Share of Te replaced by Se required for a target maximum zone-centre vibration frequency in Cd4HgTe5 (Imm2)

This search finds the share of Te replaced by Se for which Cd4HgTe5 (Imm2) reaches a maximum zone-centre vibration frequency of 245.52 cm⁻¹, with a tolerance of 1.00 cm⁻¹. Runs use Stillinger-Weber in LAMMPS 22 Jul 2025. Only the following settings are available for runs: 40, 60, 80 and 100 %.

A first calculation at 60 % yields 242.38 cm⁻¹.

This is too low, and one run does not show which direction raises it. A second run at 80 % gives 248.44 cm⁻¹. Look at 60 % and 80 %. No other setting lies between them. The target of 245.52 cm⁻¹ falls between their results. But both results miss the tolerance. So the search ends with 80 % as the closest, at 248.44 cm⁻¹. Drawing a straight line between the two results gives about 70 %.